For YSn3 (Cu3Au type), the aim is to find the strain along [111] under uniaxial stress at which the volume per atom comes to 24.843 Å³ within 0.010 Å³. Calculations with PBEsol, carried out in the unnamed plane-wave code, settle the matter. The search is confined to the settings -3.6, -2.4, -1.2 and 0 %, since these are the only ones at which a run can be made.

The first run, at 0 %, gives 25.059 Å³. It is known that stretching a crystal usually gives it more volume. With the current value too high, this fixes the side on which the search must continue, and the run with -2.4 % returned 24.850 Å³. With this value inside the tolerance, the search comes to an end.